## Finding the thickness of a film with (10-11) faces that gives CaMg2Sb2 (P-3m1) a chosen band gap

For CaMg2Sb2 (P-3m1), we search for the thickness of a film with (10-11) faces that gives a band gap of 0.920 eV within 0.010 eV. The calculations use PBEsol in the unnamed code. Only the settings 7.1, 10.6, 14.2 and 17.7 Å are open to calculation.

At 7.1 Å, the first run yields 1.085 eV.

A first result above the target at the outermost setting leaves only one direction open. The search therefore turns to 10.6 Å and finds 0.923 eV. With this value inside the tolerance, no further run is needed.